# Finding the strain along [100] under uniaxial stress for a target volume per atom in Zn3Pb2P2O2 (I4/mmm)

At which strain along [100] under uniaxial stress does the volume per atom of Zn3Pb2P2O2 (I4/mmm) reach 16.390 Å³, within 0.007 Å³? We answer this with PET-OMat-S+D3(BJ) calculations in UPET 0.3.1. The calculations can be run at -3.6, -2.4, -1.2 and 0 % and at no other settings.

We start at 0 % and obtain 16.525 Å³.

So far the result is too high. It is known that stretching a crystal usually gives it more volume, so -2.4 % is the next setting to try. It gives 16.435 Å³.

A straight line through the two latest runs hits the target near -3.6 %, so the next run is at -3.6 %. It gives 16.386 Å³.

That is close enough to the target of 16.390 Å³, and no further runs are needed.